Calculations with PBE in the unnamed plane-wave code are used to find at which thickness of a film with (11-20) faces the minimum direct gap of Cd2Hg2Te3Se (R3m) comes to 1.46 eV, within 0.04 eV. Calculations can be done at 4.6, 6.9, 9.3 and 11.6 Å only.

At 6.9 Å, the first run gives 0.95 eV.

This is too low. One run does not show which way to go, so a second run is made at 11.6 Å. It gives 0.61 eV.

Wrong direction. The next setting is 4.6 Å, on the other side, which gives 1.48 eV.

This is within the tolerance, so the search ends.